We look for the biaxial strain in the (0001) plane that gives Si3Ge3N8 (P-6) a minimum direct gap of 2.8 eV, within 0.1 eV. Each run is a PBEsol calculation in VASP 6.6.1. Only the settings -2, -1, 0, +1 and +2 % can be used for the runs.

At 0 %, the first run gives 3.0 eV. The value is too high. We do not yet know the direction. A second run at -2 % gives 3.3 eV.

A straight line through the last two runs reaches the target at about +1.3 %. The nearest available setting is +1 %. It gives 2.8 eV. This is close enough to 2.8 eV. We stop after three runs.